# Progress report: biaxial strain in its plane and the film height of Bi5SbTe8Se (single layer)

The question for Bi5SbTe8Se (single layer) is at which biaxial strain in its plane its film height reaches 7.597 Å, within 0.020 Å. I am answering it with r2SCAN calculations in VASP. I have set up calculations at -2, -1, 0, +1 and +2 % only. Settings between these values are not possible.

My first calculation was at +1 %. The result is 7.441 Å. This is too low. One run does not tell me which direction to go, so I made a second run at +2 %, which gives 7.361 Å.

Drawing a straight line through the last two results, I estimate the target at roughly −1.0 %. I ran the closest available setting, −1 %, and got 7.600 Å. That result, 7.600 Å at −1 %, is close enough to 7.597 Å, and the search ends here after three runs.